Which of 9 crystals of space group P6/mmm that contain iron has a density of 7.42 g/cm³, within 0.09 g/cm³? We calculate the density with SevenNet-0 in SevenNet 0.13.0, one candidate at a time. The table below gives the mean atomic mass of all candidates. These values are known beforehand.

```
candidate  mean atomic mass (u)
FeSn                         87
ZrFe6Ge6                     66
FeSb                         89
NbFe6Sn6                     88
NbFe6Pb6                    129
FeB2                         26
Zn4FeCu                      63
ScFe6Sn6                     84
NbFe6Si6                     46
```

We use a trend from earlier results. In crystals of space group P6/mmm that contain iron, the density is mostly higher when the mean atomic mass is higher. We start with NbFe6Sn6. The result is 8.66 g/cm³. Too high. We move to a lower mean atomic mass and pick ZrFe6Ge6, whose mean atomic mass is 66 u. This gives 7.95 g/cm³. A straight line through the last two results reaches the target at a mean atomic mass near 50 u. The closest candidate still left is NbFe6Si6 (46 u), which gives 6.44 g/cm³. From a straight line through the two most recent points, a mean atomic mass of about 59 u is expected to meet the target. Among those left, Zn4FeCu (63 u) is nearest, and its result is 7.82 g/cm³. Result: no match. By the search rule and the data so far, the mean atomic mass should lie between 46 u and 63 u. The remaining candidates all fall outside this range. Closest result: Zn4FeCu, with 7.82 g/cm³.